The question is which of 14 crystals that contain oxygen has a band gap of 1.41 eV, within 0.20 eV. I calculated the band gap for one candidate at a time, with PBE+D2 in ABINIT. The crystal structures had been relaxed beforehand with PBE, a different method from the one used here.

The mean atomic mass is already known for each candidate. Here it is:

| candidate | mean atomic mass (u) |
|---|---|
| Mg2ZnCdO4 (R3m) | 36.30 |
| MgAl2SiO6 (P-6m2) | 20.23 |
| SiO2 (P6_222) | 20.03 |
| MgZrAl2O6 (R32) | 26.55 |
| SiO2 (C222_1) | 20.03 |
| SiO2 (rutile) | 20.03 |
| KO (P-62m) | 27.55 |
| SnO2 (P6_222) | 50.24 |
| YAl3O6 (R3) | 26.58 |
| K3SO2 (P3) | 30.23 |
| SiO2 (P3_221) | 20.03 |
| ScAl3O6 (R3) | 22.19 |
| SiO2 (C2/c) | 20.03 |
| MgSc2SiO6 (P-6m2) | 23.83 |

For crystals that contain oxygen, earlier results link the two properties in opposite directions. Those with a higher mean atomic mass mostly have a smaller band gap. I picked candidates on that basis.

I started with KO, which gives 2.10 eV. The result is above the target. I moved to a crystal with a higher mean atomic mass, K3SO2 with 30.23 u. It comes out at 1.70 eV. Too high, so I picked Mg2ZnCdO4, whose mean atomic mass is higher at 36.30 u. Its result is 1.41 eV. This is the one. The search among the crystals stops here.